Finding the share of In replaced by Ga that gives InAs (zinc blende) a chosen shear modulus

The question is which share of In replaced by Ga brings the shear modulus of InAs (zinc blende) to 37.8 GPa, within 0.6 GPa. Calculations with PET-OMAD-S in UPET answer it. Runs are possible only at 0, 25, 50, 75 and 100 %.

At 75 %, the first result is 32.6 GPa.

That is too low. The direction is not yet clear, so a second run follows at 100 %. It gives 37.5 GPa.

This matches the target within the tolerance. The search ends here.